# A screen of crystals that contain cobalt by net spin moment per atom

Here the question is which of 15 crystals that contain cobalt gives a net spin moment per atom of 0.66 μB. A deviation of 0.06 μB is allowed. The net spin moment per atom is calculated candidate by candidate, using r2SCAN in the unnamed plane-wave code. The geometries were not relaxed in this step. They had been relaxed with PBEsol before. For each candidate, the density of states near the Fermi level has already been calculated. The values are collected below.

```json
[
  {"candidate": "SrCoTeO", "structure": "Cmcm", "DOS within 0.2 eV of the Fermi level (states/eV per atom)": 0.398},
  {"candidate": "CoRu", "structure": "CsCl type", "DOS within 0.2 eV of the Fermi level (states/eV per atom)": 1.236},
  {"candidate": "CdCoO2", "structure": "R-3m", "DOS within 0.2 eV of the Fermi level (states/eV per atom)": 1.038},
  {"candidate": "MnCoSeC", "structure": "Pmn2_1", "DOS within 0.2 eV of the Fermi level (states/eV per atom)": 0.376},
  {"candidate": "CoCuPt2", "structure": "Pmmm", "DOS within 0.2 eV of the Fermi level (states/eV per atom)": 0.578},
  {"candidate": "Co2N3", "structure": "P-3m1", "DOS within 0.2 eV of the Fermi level (states/eV per atom)": 0.780},
  {"candidate": "CoPd2Rh", "structure": "C2/m", "DOS within 0.2 eV of the Fermi level (states/eV per atom)": 0.945},
  {"candidate": "In2Co3Pd3Sn2", "structure": "Pmm2", "DOS within 0.2 eV of the Fermi level (states/eV per atom)": 0.558},
  {"candidate": "Al2Co3Cu3", "structure": "R-3m", "DOS within 0.2 eV of the Fermi level (states/eV per atom)": 0.683},
  {"candidate": "CoNi2Rh", "structure": "C2/m", "DOS within 0.2 eV of the Fermi level (states/eV per atom)": 0.938},
  {"candidate": "FeCo2", "structure": "Cmcm", "DOS within 0.2 eV of the Fermi level (states/eV per atom)": 0.875},
  {"candidate": "Co5Si3Ge2", "structure": "C2/m", "DOS within 0.2 eV of the Fermi level (states/eV per atom)": 0.335},
  {"candidate": "MnCo4Ni3", "structure": "P-4m2", "DOS within 0.2 eV of the Fermi level (states/eV per atom)": 0.720},
  {"candidate": "TiCo2Cu", "structure": "P3m1", "DOS within 0.2 eV of the Fermi level (states/eV per atom)": 0.617},
  {"candidate": "Co3Ag3Sb2", "structure": "P4mm", "DOS within 0.2 eV of the Fermi level (states/eV per atom)": 0.529}
]
```

Among crystals that contain cobalt, a higher density of states near the Fermi level mostly goes with a larger net spin moment per atom. Earlier results show this. We use it to pick the next candidate.

1. First comes TiCo2Cu. Its result is 0.87 μB.
2. Too high. The next candidate needs a lower density of states near the Fermi level. That is Co3Ag3Sb2, at 0.529 states/eV per atom. Its result is 0.59 μB.
3. Draw a straight line through the last two results. It reaches the target near a density of states near the Fermi level of 0.551 states/eV per atom. The closest remaining candidate is In2Co3Pd3Sn2, with 0.558 states/eV per atom. Its result is 0.42 μB.
4. This step went the wrong way. In2Co3Pd3Sn2 was chosen for its density of states near the Fermi level, but the result moved away. The density of states near the Fermi level alone does not decide. The search continues. To bring the value up, the next candidate should have a higher density of states near the Fermi level. The choice is CoCuPt2, at 0.578 states/eV per atom, which gives 0.67 μB.

That is close enough to 0.66 μB. So this crystal is the answer. It took four runs.